# Biaxial strain in the (0001) plane required for a target in-plane stress in Zr4N3 (R3m)

At which biaxial strain in the (0001) plane does Zr4N3 (R3m) have an in-plane stress of 3.146 GPa, within 0.700 GPa? This is determined with LDA calculations in CP2K 2026.2. Runs are possible only at -1.6, -0.8, +0.8 and +1.6 %.

Starting at -1.6 % gives -7.621 GPa.

More stretching needs more tensile stress. As the value is too low, +0.8 % is the next setting to try. It gives 3.375 GPa. The result lies within the tolerance, and no further runs are needed.